The density of MnAl4CoNi4 (P4mm) as a function of the biaxial strain in the (001) plane

At which biaxial strain in the (001) plane does the density of MnAl4CoNi4 (P4mm) reach 6.293 g/cm³, within 0.005 g/cm³? We answer this with SevenNet-0 calculations in SevenNet 0.13.0. Runs can be carried out at 0, +1, +2 and +3 % but not in between or beyond these settings.

The first run, at 0 %, gives 6.349 g/cm³. It is well established that stretching a crystal usually lowers its density. With the current value too high, the sensible next choice is +1 %, and it yields 6.330 g/cm³.

A linear estimate from the last two results puts the target near +2.9 %. We therefore run at +3 %, the closest available setting, and obtain 6.241 g/cm³. From a linear estimate based on the last two runs, the target lies at about +1.8 %. Running at +2 %, the nearest available setting, yields 6.292 g/cm³. Since this lies within the tolerance, no further runs are needed.